# Searching crystals that contain bismuth for a target formation energy

This search targets a formation energy of −1.059 eV/atom (within 0.070 eV/atom) among 8 crystals that contain bismuth. I calculate candidates one by one with BEEF-vdW in VASP 6.6.1.

The table gives the volume per atom of every candidate, as obtained in earlier calculations.

| candidate | volume per atom (Å³) |
|---|---|
| LuBiO4 (I4_1/a) | 13.38 |
| Bi2SeO2 (I4/mmm) | 19.53 |
| AgAuBi8 (C222) | 31.99 |
| CuBiS2 (I-42d) | 25.40 |
| NaBeBi (P6_3/mmc) | 25.53 |
| SrBiAsO6 (P312) | 14.97 |
| BaBiAsO6 (P312) | 16.22 |
| CaBiAsO6 (P312) | 13.83 |

In earlier results for crystals that contain bismuth, candidates with a larger volume per atom mostly showed a higher formation energy. I choose the next candidate accordingly. I start with AgAuBi8, whose formation energy comes out as 0.072 eV/atom. Since the value is too high, the next candidate should have a smaller volume per atom. I take CuBiS2 (25.40 Å³), which yields −0.246 eV/atom. The result exceeds the target. I therefore choose Bi2SeO2, whose volume per atom is smaller at 19.53 Å³, and obtain −1.018 eV/atom. I therefore take this crystal as the one I was looking for, since its result meets the target within the tolerance. In total I made three runs.